We have 13 films with (100) faces and want the one whose ionisation energy is 5.622 eV, give or take 0.200 eV. Each candidate is calculated separately with r2SCAN in VASP 6.6.1. Before these calculations, the structures had been relaxed with a different method, PBE.

From earlier calculations we already know the band gap of each candidate:

```
candidate         crystal structure                     film  band gap (eV)
SnO2(100)                    rutile                    4.8 Å           2.22
Pb3TeSe2(100)                  Immm                   12.8 Å           1.32
RbCuTe(100)                  P4/nmm                   11.8 Å           0.97
Al2GaAs3(100)                     –  10 Å, As at the surface           1.14
LiBeP(100)                   P4/nmm                    9.0 Å           1.66
SiGeO4(100)                 P-42_1m                    8.7 Å           3.46
Cd3Hg2Te4Se(100)              I-4m2                    4.6 Å           1.74
In5AsP4(100)                  I-4m2                    8.5 Å           1.40
Al4GaP5(100)                  I-4m2                    3.9 Å           2.53
TaNbO5(100)                  Pmn2_1                    9.6 Å           2.48
Pd2TeSe3(100)                  P2_1                   18.2 Å           0.57
ScAlO3(100)                    C2/m                   10.6 Å           3.33
AgInTe2(100)                P-42_1m                   14.7 Å           1.12
```

Earlier results for films with (100) faces show that those with a larger band gap mostly have a higher ionisation energy. That is a useful guide when choosing the next candidate.

First up is Pd2TeSe3(100), with an ionisation energy of 4.908 eV. Too low. A larger band gap should help, so RbCuTe(100) is next, with a band gap of 0.97 eV, and it gives 2.907 eV. Contrary to the rule of thumb, RbCuTe(100) ends up further from the target, so other things besides the band gap matter. We are below the target, so I chose TaNbO5(100), which has a larger band gap (2.48 eV). The calculation gives 6.525 eV. The linear estimate through the last two runs is a band gap near 2.10 eV. The best match left is SnO2(100), with 2.22 eV, giving 8.426 eV. That goes against the rule of thumb: SnO2(100) is further from the target, so the band gap alone doesn't decide it. We are above the target, so I chose AgInTe2(100), which has a smaller band gap (1.12 eV). The calculation gives 5.353 eV. Fitting a straight line to the last two results gives a band gap of about 1.22 eV. The remaining candidate closest to that is Al2GaAs3(100) (1.14 eV), and it comes out at 5.489 eV. So this crystal is the one, found after six runs.